**Selecting, from crystals of four elements, a crystal of given formation energy**

Which of 12 crystals of four elements has a formation energy of -0.281 eV/atom, within a tolerance of 0.070 eV/atom? To answer this, the formation energy of individual candidates is calculated in turn with PBEsol in Quantum ESPRESSO 7.5. The volume per atom of each candidate is known from earlier calculations and is listed in the following table.

| candidate | volume per atom (Å³) |
|---|---|
| Al3InSb2As2 (Pmm2) | 27.113 |
| La2VCrO6 (R-3) | 11.637 |
| AlGa2AsP2 (I-4m2) | 21.021 |
| Ta3WMo2N6 (P3) | 10.967 |
| Zn2CdHgTe4 (Cm) | 31.105 |
| W2MoSi5Ge (I4mm) | 13.569 |
| BaMgSn2O6 (P4/mmm) | 13.337 |
| Na6InAuS4 (R-3) | 24.637 |
| NbVAg6O8 (C2) | 14.413 |
| LaScInN3 (Imm2) | 14.480 |
| AlWCN (P3m1) | 11.739 |
| Zr7HfC3N5 (Cm) | 12.086 |

The choice of candidates draws on earlier results for crystals of four elements, which indicate that a larger volume per atom mostly goes together with a higher formation energy. The first candidate is Zr7HfC3N5, with a formation energy of -1.627 eV/atom. The result is below the target, which points to a crystal with a larger volume per atom. For Na6InAuS4, with a volume per atom of 24.637 Å³, the value obtained is -0.737 eV/atom. The straight line defined by the last two results reaches the target at a volume per atom of approximately 31.068 Å³. The next calculation is therefore made for Zn2CdHgTe4, whose volume per atom of 31.105 Å³ is closest, and gives -0.296 eV/atom. The result matches the target of -0.281 eV/atom within the tolerance, so this crystal is identified as the one sought.